Screening crystals of space group R3m for a target minimum direct gap

Which of 11 crystals of space group R3m has a minimum direct gap of 0.35 eV, within 0.04 eV? The minimum direct gap is calculated with LDA in FLEUR, one candidate at a time. The structures used here come from an earlier relaxation with rev-vdW-DF2. The mean atomic mass of every candidate is already known and is listed below.

| candidate | mean atomic mass (u) |
|---|---|
| ScSnSbTe4 | 114 |
| InPO3 | 39 |
| Ge2Bi2Te5 | 133 |
| MoTe2 | 117 |
| HgPbSeS | 130 |
| MoSe2 | 85 |
| CdPbSe2 | 119 |
| GeSnBi2Te5 | 139 |
| SrSnS3 | 61 |
| WTeS | 114 |
| BN | 12 |

In crystals of space group R3m, as earlier results show, the minimum direct gap is mostly smaller where the mean atomic mass is higher. This points to which candidate to take.

We begin with MoSe2. Its minimum direct gap comes out as 1.49 eV.

The result is above the target. We therefore turn to a crystal with a higher mean atomic mass, namely HgPbSeS (130 u), and obtain 0.70 eV.

Too high. A higher mean atomic mass should help, so the next candidate is GeSnBi2Te5, with a mean atomic mass of 139 u. It gives 0.38 eV.

The search is therefore complete after three runs, and this crystal is the answer.